### Screening crystals of space group Fm-3m that contain iron for a given density

We searched 9 crystals of space group Fm-3m that contain iron for a density of 7.5 g/cm³ within 0.2 g/cm³, calculating one candidate at a time with r2SCAN in the unnamed plane-wave code. Listed below is the mean atomic mass of each candidate, already known:

| candidate | mean atomic mass (u) |
|---|---|
| MnFePt6 | 160.2 |
| MnFe7 | 55.7 |
| MnFeCo6 | 58.0 |
| Ba2NbFeO6 | 51.9 |
| MnFeNi6 | 57.9 |
| MnFePd6 | 93.7 |
| Sr2FeRuO6 | 42.8 |
| Ba2TaFeO6 | 60.7 |
| La2TiFeS6 | 57.4 |

For crystals of space group Fm-3m that contain iron, earlier results mostly pair a higher mean atomic mass with a higher density, and this guides the search. We start with MnFePd6, which gives 10.7 g/cm³. Above the target, hence Ba2TaFeO6 next, whose mean atomic mass of 60.7 u is lower. Result: 7.5 g/cm³. The target, 7.5 g/cm³, is met within tolerance, so the search ends with this crystal after two runs.